The lattice parameter a of La2TiFeO6 (P4/mmm) as a function of pressure

The aim here is to find the pressure at which the lattice parameter a of La2TiFeO6 (P4/mmm) reaches 5.5595 Å, within 0.0040 Å. The calculations use MACE-MPA-0 in MACE. The settings available for the runs were 0, 1.5, 3 and 6 GPa, and no others.

The first run, at 0 GPa, gives 5.5969 Å. The value so far is too high. Since pressure usually shortens the lattice parameters, the next setting should lie on the side that corrects this, so we try 1.5 GPa, which gives 5.5771 Å. From the last two runs, a linear estimate gives about 2.8 GPa. We take the nearest available setting, 3 GPa, and obtain 5.5578 Å. The result is within the tolerance, so the search is complete after three runs in total.